Locating the biaxial strain in the (11-20) plane at which Si (P6_3/mmc) reaches a set mean nearest-neighbour distance

Using SIESTA 5.4.2 with PBEsol, we vary the biaxial strain in the (11-20) plane for Si (P6_3/mmc) until its mean nearest-neighbour distance comes to 2.3653 Å, within 0.0010 Å. Only the settings 0, +1, +2 and +3 % can be computed, and the search is restricted to them.

The first run, at +2 %, gives 2.3726 Å. Setting 0 % is tried next and gives 2.3576 Å. The choice follows from the last result being too high, since stretching a crystal usually moves its atoms apart. From the last two runs, a linear estimate gives +1.0 %. At +1 %, the closest available setting, the result is 2.3653 Å. With this, the target is met and the search is complete.

Below, the runs described above are listed in the sequence in which they were made.

\begin{tabular}{lr}
\hline
strain (\%) & mean nearest-neighbour distance (Å) \\
\hline
2 & 2.3726 \\
0 & 2.3576 \\
1 & 2.3653 \\
\hline
\end{tabular}